Target effective hole mass among crystals that contain selenium

The aim is to find, among 13 crystals that contain selenium, a crystal whose effective hole mass is 0.32 mₑ within 0.04 mₑ. Each candidate is calculated in turn with LDA in CP2K 2026.2. The table below gives the band gap of each candidate. All values come from earlier calculations.

```
candidate	structure	band gap (eV)
Zn3CdSe8	R-3	0.6
In2SeS	P2_1/m	0.5
Cd4Te2SeS	P-42m	0.4
Ga4Se3S	Cm	0.9
Al3GaTeSeS2	P1	1.5
Zn6Te2SeS3	Pmm2	1.1
Mo2Se3S	Imm2	0.7
Mg6TeSe5	P31m	2.2
ZnAlGaSe4	I-4	1.8
AlGa2InSe6	Cm	0.7
MgCd2HgSe4	I-42m	0.5
Si2SeS3	Cm	2.0
Na8Se3O	Pm-3m	1.6
```

Earlier results are available for crystals that contain selenium. They show that the effective hole mass mostly rises with the band gap, so a larger band gap points to a larger effective hole mass. This guides the selection.

The first calculation, for Al3GaTeSeS2, gives 0.81 mₑ.

This result is too high, so the next candidate should have a smaller band gap. It is Mo2Se3S, with a band gap of 0.7 eV, and gives 0.83 mₑ.

The rule of thumb fails for Mo2Se3S, whose result moved away from the target. The band gap does not account for everything. Since the value is too high, Cd4Te2SeS is taken next for its smaller band gap of 0.4 eV. The result is 0.11 mₑ.

This result is too low, so the next candidate should have a larger band gap. It is Zn3CdSe8, with a band gap of 0.6 eV, and gives 0.33 mₑ.

The result agrees with the target of 0.32 mₑ within the tolerance. This crystal is the one looked for.